Finding a chosen band gap among crystals of space group I-4

Goal: among 10 crystals of space group I-4, find one with a band gap of 2.144 eV (tolerance 0.070 eV). Each candidate is calculated separately in the unnamed code at the r2SCAN level. From previous calculations, the volume per atom of each candidate is listed below.

```
candidate	volume per atom (Å³)
Ga2CdO4	14.30
ZnIn2Te4	34.33
AlCu2BS4	16.15
AlGaHgSe4	26.15
In2CuAgS4	22.84
ZnSnPbSe4	31.49
MgCdGe2P4	22.24
MgCdPb2P4	26.76
MgCdSn2P4	25.26
AlInAg2Te4	32.39
```

Guide for the choice: in earlier results for crystals of space group I-4, a larger volume per atom mostly comes with a smaller band gap.

1. First candidate: MgCdSn2P4, with a band gap of 1.319 eV.
2. To bring the value up, AlCu2BS4 is chosen (volume per atom 16.15 Å³, smaller). Result: 2.148 eV.

Match found. The search ends with this crystal.